Finding the biaxial strain in its plane that gives Mo4Se7S (single layer) a target band gap

Which biaxial strain in its plane gives Mo4Se7S (single layer) a band gap of 1.604 eV, within 0.008 eV? We address this with PBE calculations in PySCF. Before computing these properties, we relaxed each structure with PBEsol. Calculations are available only at -1, 0, +1 and +2 %.

We start at 0 %. This gives 1.585 eV. The first value is too low. To learn which way to move, we run at +2 %. This gives 1.412 eV. The change moved away from the target. The next run is on the opposite side, at -1 %. This yields 1.604 eV. With this result inside the tolerance, the search stops.